Among 8 crystals with the rock-salt structure, we look for one whose transverse speed of sound is 5.865 km/s, give or take 0.060 km/s, using optB88-vdW in CP2K 2026.2 to calculate one candidate after another. The table shows the volume per atom for every candidate, taken from earlier calculations.

| candidate | volume per atom (Å³) |
|---|---|
| ZnS | 16.78 |
| HfN | 11.59 |
| TiN | 9.60 |
| LuS | 19.26 |
| GeS | 20.91 |
| HfC | 12.51 |
| ZrN | 12.27 |
| NbN | 10.97 |

Among crystals with the rock-salt structure, a larger volume per atom has mostly gone with a lower transverse speed of sound in earlier results, and the search uses this to pick candidates.

For ZrN, the first candidate, the result is 4.523 km/s. The result lies below the target. We move to a crystal with a smaller volume per atom, TiN (9.60 Å³), and get 5.901 km/s. This is the crystal the search was looking for, found after two runs.